### Locating the pressure at which ScInN2 (R-3m) reaches the wanted change in volume per atom

We look for the pressure that gives ScInN2 (R-3m) a change in volume per atom of -4.0 %, to within 0.1 %, using PBE in the unnamed code. We can run the calculations only at 2, 4, 6 and 8 GPa.

At 4 GPa the calculation returns -2.1 %.
The result lies above the target. To find out which way to go, we run at 2 GPa and get -1.1 %.
The linear estimate from the last two runs points to 7.8 GPa. We run at 8 GPa, the closest setting we have, and get -4.0 %.
That lies close enough to -4.0 %, and the search ends after three runs.